This section searches 11 crystals that contain yttrium for one with a formation energy of -2.34 eV/atom to within 0.10 eV/atom, calculating the formation energy of each candidate in turn with PBEsol in VASP.

Earlier calculations give the following values of the mean nearest-neighbour distance for the candidates.

```
candidate   structure  mean nearest-neighbour distance (Å)
Y2HfNb           Pmm2                               3.0280
YN          NiAs type                               2.4488
YPt2Sn        Heusler                               2.9133
LaYTi2O6        Fm-3m                               2.0983
Y2Sc3In2N7        R3m                               2.2939
YVNi2Sn2          R3m                               2.4777
Li4YTaO6           C2                               2.0436
Y2AsN            P3m1                               2.3811
LaLuYScO6          R3                               2.1651
Y2CuAgO4        P-3m1                               2.0053
Y2Mg3In3        P-6m2                               2.9981
```

For crystals that contain yttrium, earlier results indicate that the formation energy is mostly higher when the mean nearest-neighbour distance is larger. This is used to select candidates. The first candidate is YVNi2Sn2. Its formation energy comes out as -0.44 eV/atom. This is too high, so a crystal with a smaller mean nearest-neighbour distance is next: Y2CuAgO4, with a mean nearest-neighbour distance of 2.0053 Å. It gives -2.40 eV/atom. This meets the target within the tolerance, and the search among the crystals ends here.